Take Al8TeSe3O8 (C2/m). Which pressure gives it a minimum direct gap of 0.402 eV, to within 0.020 eV? We'll find out by running r2SCAN in the unnamed code. One thing to know: the crystal structures came from an earlier relaxation with PBEsol. The choices are 0, 2.5, 5 and 7.5 GPa. Those are the only settings we can run.

Let's begin at 0 GPa. We get 0.266 eV. Too low at the extreme setting. So we can drop that end and look only the other way. 2.5 GPa is next. The result is 0.396 eV. That is close enough to 0.402 eV. The search is done after two runs.